Calculations with SevenNet-l3i5 in SevenNet, one candidate at a time, look for a mean nearest-neighbour distance of 2.6056 Å within 0.0300 Å among 14 crystals that contain ruthenium. Each candidate with its mean atomic mass, known beforehand:

| candidate | mean atomic mass (u) |
|---|---|
| CoCu2Ru (Heusler) | 71.8 |
| Co4NiRu3 (Amm2) | 74.7 |
| La4FeRu3Si4 (I-42m) | 85.6 |
| Ru4SiPb (P-6m2) | 106.6 |
| Ca2TiRuO6 (P4/mmm) | 32.5 |
| Ru4SiGe (P-6m2) | 84.2 |
| FeRuBi2O6 (R3) | 67.1 |
| SrRuO3 (I4/mcm) | 47.3 |
| TiCuRu2 (P4/mmm) | 78.4 |
| Co5CuRu (P-6m2) | 65.6 |
| CoRu2Sn (Heusler) | 94.9 |
| Ru3Sb (Cu3Au type) | 106.2 |
| NiIrRu2Si8 (R3m) | 56.5 |
| HfRu2W (Pmmm) | 141.1 |

The search is guided by earlier results for crystals that contain ruthenium: where the mean atomic mass is higher, the mean nearest-neighbour distance is mostly larger as well.

Candidate 1 is Ru3Sb, with a mean nearest-neighbour distance of 2.7811 Å. Above the target, so a lower mean atomic mass is tried next. Ru4SiGe, at 84.2 u, gives 2.5049 Å. The last two results, joined linearly, point to a mean atomic mass of about 92.2 u. Of those left, CoRu2Sn is closest (94.9 u). Result 2.6705 Å. A straight line through the last two results gives a mean atomic mass of about 90.7 u. The nearest candidate left, La4FeRu3Si4 with 85.6 u, gives 2.5886 Å. This crystal is the one looked for, and the search ends here.